We looked for the strain along [110] under uniaxial stress at which CsRbZrCl6 (F-43m) has a transverse strain of 0.45 %, to within 0.04 %, using PBE in VASP 6.6.1. Calculations could be set up at -1.6, -0.8, +0.8 and +1.6 % and at no other settings.

The first run, at −0.8 %, gave 0.23 %. Because a crystal that is stretched in one direction usually shrinks across it and the last result was too low, the next setting followed directly: −1.6 %. Its run gave 0.45 %. With that, the target was met and the search was closed.